Searching crystals that contain manganese for a given longitudinal speed of sound

Aim: among 11 crystals that contain manganese, find one with a longitudinal speed of sound of 6.69 km/s, within 0.10 km/s. Candidates are calculated one by one with PET-OMat-S in UPET 0.3.1. Each candidate has a known mean nearest-neighbour distance from earlier calculations. They are as follows.

```
candidate     structure  mean nearest-neighbour distance (Å)
MnCr2CoB2            Cm                                2.136
MnFe3              C2/m                                2.478
Mn3Al             Fm-3m                                2.494
Ti2VMn4W           R-3m                                2.527
Mn2CoNi            Pmm2                                2.440
TiV3Mn8           P-4m2                                2.451
MnCo2Pt            Pmm2                                2.506
MnRuP2           P2_1/m                                2.295
MnCoAs     half-Heusler                                2.388
HfMnNi2O6            R3                                1.980
SrMnPb2          I4/mmm                                3.087
```

In earlier results for crystals that contain manganese, the longitudinal speed of sound was mostly lower where the mean nearest-neighbour distance was larger. This rule, limited to crystals that contain manganese, informs the selection.

MnCr2CoB2 is calculated first and gives 7.80 km/s.

Since the value is too high, MnCoAs is chosen for its larger mean nearest-neighbour distance of 2.388 Å. Its result is 5.27 km/s.

A straight line through the two latest results meets the target at a mean nearest-neighbour distance of about 2.247 Å. MnRuP2 (2.295 Å) is the nearest still untried, and it gives 6.82 km/s.

The search ended without a match. The results so far and the rule guiding the search put the mean nearest-neighbour distance of the wanted crystal between 2.295 Å and 2.388 Å. No untried candidate falls in that range. The closest result was that of MnRuP2, at 6.82 km/s.